Screening crystals of space group R-3m that contain oxygen for a specified minimum direct gap

The aim is to find, among 11 crystals of space group R-3m that contain oxygen, one with a minimum direct gap of 4.41 eV, within 0.10 eV. Candidates are calculated one by one with PBEsol in Quantum ESPRESSO. Candidates and their formation energy, from prior calculations:

| candidate | formation energy (eV/atom) |
|---|---|
| HfSiO4 | −2.5843 |
| LaSb5O12 | −1.7416 |
| Mg3ZnSn2O8 | −2.1103 |
| TiSi3O8 | −2.8876 |
| Li2TaCo3O8 | −1.8057 |
| CdHgO2 | −0.7416 |
| Li2VCo3O8 | −1.6682 |
| Li2NbCo3O8 | −1.7620 |
| Na3LiO2 | −1.1249 |
| Li2Co3BiO8 | −1.3202 |
| ScInCu2O4 | −1.8020 |

Trend from earlier results, limited to crystals of space group R-3m that contain oxygen: higher formation energy, mostly smaller minimum direct gap. Candidates are picked accordingly.

The search starts with CdHgO2, which gives 0.43 eV. The value is below the target, so TiSi3O8 comes next. Its formation energy, −2.8876 eV/atom, is lower, and its result is 4.40 eV. This is the crystal that was looked for, after two runs.